For SnPbSeS (R3m), I look for the share of Se replaced by Te that brings the volume per atom to 28.129 Å³, with a tolerance of 0.100 Å³. Each run is a PBEsol calculation in the unnamed plane-wave code. For this question, I am limited to 0, 33.3, 66.7 and 100 %.

The first run, at 0 %, gives 25.922 Å³. At the extreme setting I started from, the result was too low. With just one direction left open, 66.7 % is next, and it gives 27.515 Å³. Fitting a straight line through the two latest runs, I estimate 92 %. At 100 %, the closest setting available, the value is 28.176 Å³. At 100 % the value is 28.176 Å³, which meets the target of 28.129 Å³. This took three runs.